Of 9 crystals that contain indium, which reaches a band gap of 1.54 eV (tolerance 0.09 eV)? Each candidate is calculated in turn with HSE06 in VASP 6.6.1. Geometries come from an earlier relaxation with r2SCAN. Candidates with their known mean atomic mass:

| candidate | structure | mean atomic mass (u) |
|---|---|---|
| In4TeS3 | P2_1 | 85 |
| Sc3AlInN5 | Cm | 35 |
| ScInTe2 | R-3m | 104 |
| YInN2 | P-3m1 | 58 |
| AlGaIn4P6 | P3m1 | 62 |
| Ga3In2Sb3P2 | Imm2 | 87 |
| GaIn2BSb4 | Pm | 100 |
| InAg2BSe4 | I-4 | 82 |
| Li2AlInSeS3 | P1 | 41 |

For crystals that contain indium, mean atomic mass and band gap have mostly moved in opposite directions in earlier results: a higher mean atomic mass, a smaller band gap. Candidates are picked accordingly.

For ScInTe2, calculated first, the result is 0.00 eV.

A lower mean atomic mass should raise the result. Candidate AlGaIn4P6 (62 u) gives 1.52 eV.

The target was 1.54 eV, and this crystal meets it. Search stopped after two runs.